Goal: a transverse speed of sound of 3.63 km/s, within 0.06 km/s, among 8 crystals of space group Im-3m. Method MACE-MPA-0, program MACE, one crystal per run.

Candidates with their mean nearest-neighbour distance, as calculated before:

| candidate | mean nearest-neighbour distance (Å) |
|---|---|
| Ba4TiSn3O12 | 2.23 |
| Ta3Mo5 | 2.78 |
| Ti4Co7Si6 | 2.39 |
| Ta4Co7Ge6 | 2.48 |
| Re3MoO12 | 1.89 |
| Mn3Fe5 | 2.44 |
| V7Pt | 2.60 |
| V7Ru | 2.60 |

Previous results for crystals of space group Im-3m: larger mean nearest-neighbour distance, mostly lower transverse speed of sound. Used to order the candidates.

1. Start with V7Pt: 2.70 km/s.
2. To bring the result up, Ba4TiSn3O12 is calculated next, with a smaller mean nearest-neighbour distance of 2.23 Å. It gives 3.60 km/s.

This crystal fits. No further candidates checked.